This entry searches 11 films with (110) faces for one with an ionisation energy of 6.329 eV, allowing 0.100 eV. I calculate candidates in turn with PBE, using VASP. For each candidate, the table below lists the band gap from earlier calculations.

```
candidate,crystal structure,film,band gap (eV)
SrS(110),rock salt,8.6 Å,2.22
K2SiF6(110),Fm-3m,11.7 Å,6.70
InBi(110),zinc blende,9.7 Å,0.17
LaH3(110),Fm-3m,7.9 Å,1.08
Ba2ZnMoO6(110),Fm-3m,5.8 Å,2.09
SiGe2Sn(110),I-42d,"4.2 Å, H-capped",1.79
MgCO3(110),Pnma,7.0 Å,3.75
SnO2(110),–,"7 Å, Sn at the surface",1.46
Cs2GaAgF6(110),Fm-3m,9.5 Å,2.62
AlP(110),zinc blende,13.5 Å,1.09
CdPdO2(110),Pmna,3.5 Å,0.64
```

The choice is guided by earlier results for films with (110) faces. In these, crystals with a larger band gap mostly also have a higher ionisation energy.

The first candidate is MgCO3(110), and its ionisation energy comes out as 6.452 eV. Since the value is too high, a smaller band gap is needed. Cs2GaAgF6(110) has 2.62 eV and gives 6.376 eV. The search is complete after two runs, since this crystal is the one that was looked for.